This search sought the thickness of a film with (11-20) faces giving TaW2C3 (P-6m2) a mean nearest-neighbour distance of 2.107 Å, within 0.002 Å. All runs used PBEsol with Quantum ESPRESSO. Runs were possible only at 4.4, 5.9, 7.3 and 8.8 Å.

A first calculation at 8.8 Å returned 2.117 Å.

Since the opening run sat at the edge of the available settings and came out too high, only one direction was left to search. 7.3 Å followed and returned 2.108 Å.

The result fell inside the tolerance, so no further runs were made. The search took two runs.